For TaCu3As2I2 (Cmm2), the pressure that brings the maximum zone-centre phonon frequency without LO shift to 275.4 cm⁻¹ within 0.6 cm⁻¹ was sought through calculations with PBEsol in VASP. The settings available for the runs are limited to 0, 1.5, 3 and 6 GPa.

The calculation at 0 GPa, the first of the series, gave 269.8 cm⁻¹.
With the first run placed at the end of the range and its value found to be too low, the settings on one side were excluded. The calculation at 1.5 GPa followed and gave 272.5 cm⁻¹.
By a linear estimate, the target is reached at about 3.1 GPa. The run at the nearest setting, 3 GPa, yielded 275.4 cm⁻¹.
The target of 275.4 cm⁻¹ was thus met within the tolerance, and no further runs were made.